Goal: among 11 crystals that contain lead, one with a mean nearest-neighbour distance of 2.156 Å, within 0.020 Å. The mean nearest-neighbour distance is calculated per candidate with MACE-MPA-0 in MACE 0.3.16. For guidance we use the mean atomic mass, which is known for all candidates:

```
candidate    structure  mean atomic mass (u)
ZrNbPb2O6         P4/m                 69.45
Si3PbO8           Cmmm                 34.95
ZrHfPb2O6         I4mm                 78.01
Hg2GePbO6          R32                 77.70
HfSnPbC           P3m1                129.10
BaTi2PbO6         P4mm                 53.63
Al2SnPbO6        I-42m                 47.59
CdPb6Te5Se2        R3m                153.68
NbRuPb2O6       P4/mcc                 70.44
MgFePbH6         F-43m                 32.60
SrNbCrPbO6       F-43m                 53.57
```

For crystals that contain lead, earlier results link a higher mean atomic mass to a larger mean nearest-neighbour distance in most cases. The choice of candidates follows this rule. The first candidate is Hg2GePbO6. Its mean nearest-neighbour distance comes out as 2.072 Å. Since the value is below the target, the next choice is ZrHfPb2O6, whose mean atomic mass is higher at 78.01 u. The result is 2.154 Å. This is the crystal the search was looking for.